Among 16 crystals that contain indium, one with an elastic constant C33 of 125.34 GPa, within 10.00 GPa, is sought. The elastic constant C33 is calculated for one candidate at a time at the r2SCAN level with the unnamed code. Below, the candidates are given with the formation energy known from earlier calculations.

| candidate | structure | formation energy (eV/atom) |
|---|---|---|
| In2CuBiSe2 | I-4m2 | −0.322 |
| In2MoO6 | P4_2/mnm | −1.893 |
| Ga3InN4 | P3m1 | −0.451 |
| NaIn2 | P6_3/mmc | −0.231 |
| AlGaIn2Se6 | P-6m2 | −0.613 |
| Sc5InN6 | P-3m1 | −1.804 |
| YInO3 | R32 | −2.805 |
| GaInO3 | R32 | −1.905 |
| GaInCu2O4 | P-3m1 | −1.364 |
| GaInTe3 | R32 | −0.241 |
| CuInS2 | I-42d | −0.659 |
| In2CuAsSe2 | I-4m2 | −0.492 |
| AlGaInN3 | P6_3mc | −0.693 |
| ScGa2InO6 | R3 | −2.422 |
| GaInO3 | R3c | −1.926 |
| In2CuSbSe2 | I-4m2 | −0.398 |

For crystals that contain indium, it is known from earlier results that the elastic constant C33 is mostly lower where the formation energy is higher. This relation is applied when candidates are chosen. ScGa2InO6 is calculated first and gives 306.73 GPa. A higher formation energy is sought next because the value is too high, and GaInCu2O4, with a formation energy of −1.364 eV/atom, gives 427.51 GPa. Against the rule of thumb, GaInCu2O4 gives a value further from the target. The formation energy is therefore not the only relevant factor, and further candidates are examined. As the result is too high, NaIn2 is calculated next, its formation energy of −0.231 eV/atom being higher. It yields 38.80 GPa. The target is estimated at a formation energy of about −0.483 eV/atom by a straight line through the last two points, and In2CuAsSe2, with −0.492 eV/atom, is the closest remaining choice. It gives 77.53 GPa. A straight line through the last two results places the target at a formation energy of about −0.814 eV/atom. Of the remaining candidates, AlGaInN3 (−0.693 eV/atom) lies closest and gives 363.70 GPa. As the result is too high, AlGaIn2Se6 is calculated next, its formation energy of −0.613 eV/atom being higher. It yields 122.49 GPa. The target of 125.34 GPa is thus met by this crystal, and no further candidates were examined.